Among 9 crystals of space group I422, one with an elastic constant C11 of 140 GPa (tolerance 3 GPa) is sought. Each candidate is calculated in turn at the PET-OMat-S level in UPET 0.3.1. Values of volume per atom for each candidate, from earlier calculations, are listed below.

| candidate | volume per atom (Å³) |
|---|---|
| MnFeGe4 | 14.680 |
| Al4CuRh | 15.390 |
| ScNbPb4 | 26.079 |
| In4NiCu | 19.311 |
| Al4CuAu | 16.335 |
| HgPdPb4 | 27.390 |
| V2Se8I | 27.352 |
| ScNbSn4 | 24.035 |
| ScNbGe4 | 19.278 |

Earlier results show that elastic constants C11 of crystals of space group I422 mostly fall as their volumes per atom rise. The choice of candidates follows this.

V2Se8I is calculated first and gives 17 GPa. Too low. Moving to a smaller volume per atom, the next run is Al4CuRh (volume per atom 15.390 Å³), with a result of 126 GPa. The result falls short of the target. The next candidate has a smaller volume per atom: MnFeGe4 (14.680 Å³), which gives 217 GPa. The three runs completed do not yield the wanted crystal. Taken together with the search rule, they bound its volume per atom between 14.680 Å³ and 15.390 Å³. None of the candidates not yet computed has a volume per atom in that interval, so the search stops here. The closest result was Al4CuRh's, at 126 GPa.